We search 11 crystals that contain barium for one with a formation energy of −2.89 eV/atom to within 0.10 eV/atom, computing each candidate in turn with LDA in VASP 6.6.1.

For each candidate, the volume per atom is known from earlier calculations and is listed below.

```
candidate             volume per atom (Å³)
BaSr2Al3Si3H3 (R3)                    18.6
Ba3Sr3SnPbO2 (P-4m2)                  28.5
Ba2ScGaO4F2 (I4/mmm)                  13.0
Ba2HfTiO6 (Amm2)                      13.4
Ba2ZrPbO6 (P4/mmm)                    14.8
Ba2ZrTiO6 (Fm-3m)                     13.3
BaSrZrTiO6 (F-43m)                    13.0
BaCuP (P6_3/mmc)                      22.1
BaGe (Cmcm)                           30.8
BaSr2O3 (Cmcm)                        17.1
BaBiClO2 (Cmcm)                       20.7
```

Earlier results for crystals that contain barium show that a larger volume per atom mostly goes with a higher formation energy, which guides the choice of candidates.

The search begins with BaGe. Its calculated formation energy is −0.65 eV/atom. The result exceeds the target. We turn to BaSr2Al3Si3H3, whose volume per atom is smaller at 18.6 Å³, and obtain −0.54 eV/atom. Contrary to the expected trend, BaSr2Al3Si3H3 moves the result away from the target. The volume per atom is clearly not the whole story. To lower the result, the search moves to a smaller volume per atom with Ba2ScGaO4F2 (13.0 Å³), which gives −3.37 eV/atom. A linear estimate from the last two results places the target near a volume per atom of 13.9 Å³. The closest remaining candidate, Ba2HfTiO6 at 13.4 Å³, yields −3.66 eV/atom. Ba2HfTiO6 departs from the rule of thumb, as its result lies further from the target. Factors beyond volume per atom play a role. To raise the result, the search moves to a larger volume per atom with BaSr2O3 (17.1 Å³), which gives −2.99 eV/atom. With the target of −2.89 eV/atom met, this crystal is the one sought, found after five runs.